Which of 11 crystals of space group P6_3mc has an effective electron mass of 0.22 mₑ, within 0.02 mₑ? To find out, we calculate the effective electron mass with PBE in VASP for one candidate after another.

Earlier calculations give the band gap for every candidate, as shown in the following table.

| candidate | band gap (eV) |
|---|---|
| ZnO | 0.646 |
| AlGa2As3 | 0.509 |
| PH4F | 5.429 |
| ZnSe | 1.148 |
| AlGa2N3 | 2.324 |
| Al3GaPN3 | 1.121 |
| MgS | 3.365 |
| GeSnC2 | 1.206 |
| Zn3Te2Se | 0.530 |
| In2BN3 | 0.304 |
| SnSiO4 | 2.774 |

The choice is guided by what earlier results show for crystals of space group P6_3mc: where the band gap is larger, the effective electron mass is mostly larger as well. Starting with AlGa2As3, we obtain 0.04 mₑ. Too low. Moving to a larger band gap, the search takes SnSiO4, at 2.774 eV, which returns 0.47 mₑ. A straight line through the two latest results meets the target at a band gap of about 1.457 eV, so the next candidate is GeSnC2, at 1.206 eV. It yields 0.15 mₑ. The value lies below the target. The next candidate, AlGa2N3, has a larger band gap of 2.324 eV and yields 0.21 mₑ. So this is the crystal that was looked for, and no further candidates need to be checked.